Tuning the volume per atom of Cr2AlC (P6_3/mmc) by biaxial strain in the (0001) plane

This section determines, by CHGNet 0.3.0 calculations in the chgnet package, the biaxial strain in the (0001) plane that brings the volume per atom of Cr2AlC (P6_3/mmc) to 10.81 Å³ within 0.01 Å³. The set of permitted settings is restricted to -2.25, -1.5, -0.75 and 0 %.

Starting at 0 %, the result is 11.05 Å³.

Present result: too high. Relevant relation: stretching a crystal usually gives it more volume. Next setting: -1.5 %. Result at -1.5 %: 10.89 Å³.

The linear estimate based on the last two runs is -2.25 %. At -2.25 %, the nearest setting available, the result is 10.81 Å³.

The result lies within the tolerance, so the search ends here.